## Target minimum direct gap of Ga3InSeS3 (P3m1) and the corresponding strain along [0001] under uniaxial stress

A minimum direct gap of 1.104 eV, within 0.010 eV, was sought for Ga3InSeS3 (P3m1) by varying the strain along [0001] under uniaxial stress. All runs were performed with PBE+D3(BJ) in VASP. Results can be obtained at -3, -2, -1 and 0 %, and at no other settings.

The first run, at −1 %, gave 1.030 eV.

As the value was too low and the direction of change was not yet known, a second run was made at −3 %. It gave 0.871 eV.

A straight line through the last two runs reaches the target at about −0.1 %. The nearest available setting, 0 %, gave 1.109 eV.

With this, the target was reached to within the tolerance after three runs in total.